Calculations with MACE-MPA-0 in MACE are used, one candidate at a time, to find which of 15 crystals of four elements reaches a maximum zone-centre phonon frequency without LO shift of 774 cm⁻¹, allowing 30 cm⁻¹. Earlier calculations have already provided the volume per atom of every candidate, summarised in the table that follows.

```
candidate   structure  volume per atom (Å³)
AlGaSbP            Pm                  24.8
Na2TaNbO6         R-3                  12.3
SrLaTi2O6       I-42m                  12.3
TaNb2PO10          Pm                  13.7
TiAlBi2O6        I4/m                  11.6
SiGeSn2O8        C2/m                  10.6
LaAgBiSb       P4/nmm                  27.9
Al4Ga2As5P       P3m1                  23.1
NaLiFe2As2       P4mm                  15.8
YHfNO2           Pmma                  13.7
KYHf2Te6         Amm2                  36.9
La2VCrO6          R-3                  12.4
LiReBiSb       I4/mmm                  22.3
Zn3Ag3GeSn         Pm                  18.2
TiNb2CN2       I4/mmm                  10.7
```

Among crystals of four elements, a larger volume per atom has generally gone together with a lower maximum zone-centre phonon frequency without LO shift in earlier results, which helps to decide which candidate to try. The calculation for TiNb2CN2, the first candidate, yields a maximum zone-centre phonon frequency without LO shift of 611 cm⁻¹. As the result is too low, the search moves to a smaller volume per atom and takes SiGeSn2O8 (10.6 Å³), which comes out at 779 cm⁻¹. This meets the target of 774 cm⁻¹ within the tolerance, so this crystal is the match, after two runs.